I search 11 crystals that contain oxygen for a volume per atom of 13.522 Å³, within 0.100 Å³, calculating each candidate in turn with PBE+U+D3(BJ)-ATM in the unnamed code.

Below, each candidate is listed with its mean atomic mass, which I already have.

```json
[
  {"candidate": "ZrGeO4 (P4/nbm)", "mean atomic mass (u)": 37.98},
  {"candidate": "Ti2SiSnO8 (I-4m2)", "mean atomic mass (u)": 30.88},
  {"candidate": "ScInCu2O4 (P-3m1)", "mean atomic mass (u)": 43.86},
  {"candidate": "ZrSiO4 (P4/nbm)", "mean atomic mass (u)": 30.55},
  {"candidate": "ZnSn3O4 (I4mm)", "mean atomic mass (u)": 60.69},
  {"candidate": "BaSc2TiO6 (R32)", "mean atomic mass (u)": 37.11},
  {"candidate": "Hf2SiSnO8 (I-4m2)", "mean atomic mass (u)": 52.65},
  {"candidate": "BaSc2ZrO6 (R32)", "mean atomic mass (u)": 41.45},
  {"candidate": "ScAlCu2O4 (P-3m1)", "mean atomic mass (u)": 32.88},
  {"candidate": "BaSc2SnO6 (R32)", "mean atomic mass (u)": 44.19},
  {"candidate": "ZrTiO4 (Pnc2)", "mean atomic mass (u)": 33.85}
]
```

Earlier results for crystals that contain oxygen show that those with a higher mean atomic mass mostly have a larger volume per atom. I use this to choose the next candidate.

The search begins with ZnSn3O4. Its volume per atom is 17.240 Å³.

That is too high, so I take a crystal with a lower mean atomic mass next: ScInCu2O4, whose mean atomic mass is 43.86 u. It gives 13.407 Å³.

A linear estimate from the last two results gives a mean atomic mass of roughly 44.36 u. The closest remaining candidate is BaSc2SnO6 (44.19 u), which yields 13.521 Å³.

This is the crystal I was looking for, so the search ends here.